## Finding the pressure that sets the mean nearest-neighbour distance of GaAlP2 (P-4m2)

For GaAlP2 (P-4m2) we seek the pressure that brings its mean nearest-neighbour distance to 2.362 Å, allowing a tolerance of 0.002 Å. The calculations are run with PBEsol in ABINIT. The settings at which a run can be made are 0, 1.5, 3 and 4.5 GPa, and none besides.

We begin at 4.5 GPa and obtain 2.325 Å.

Our value is too low at this stage. Since pressure usually brings the atoms closer together, the next setting to try is 3 GPa, and it gives 2.336 Å.

A straight line through the last two runs reaches the target at about -0.5 GPa. The nearest available setting is 0 GPa, which gives 2.362 Å.

We are within the tolerance, so the search is complete.